### Search over the pressure for a specified minimum optical phonon frequency in AlGa2Sb3 (Imm2)

At what pressure does the minimum optical phonon frequency of AlGa2Sb3 (Imm2) reach 51.2 cm⁻¹, to within 0.4 cm⁻¹? This is answered with a series of PET-MAD-S 1.6+D3(BJ) calculations in UPET 0.3.1. Runs are possible at 0, 1.5, 3, 4.5 and 6 GPa and at no other setting.

The search begins with a run at 0 GPa. The result is 57.4 cm⁻¹.

The first run used a setting at the end of the available range, and its result was too high. Only settings on one side therefore remain, and the next to try is 1.5 GPa, which gives 55.5 cm⁻¹.

A linear estimate from the last two results puts the target at roughly 4.9 GPa, so the next run is at 4.5 GPa. It gives 51.0 cm⁻¹.

The run at 4.5 GPa gives 51.0 cm⁻¹, which is close enough to 51.2 cm⁻¹. In total, three runs were needed.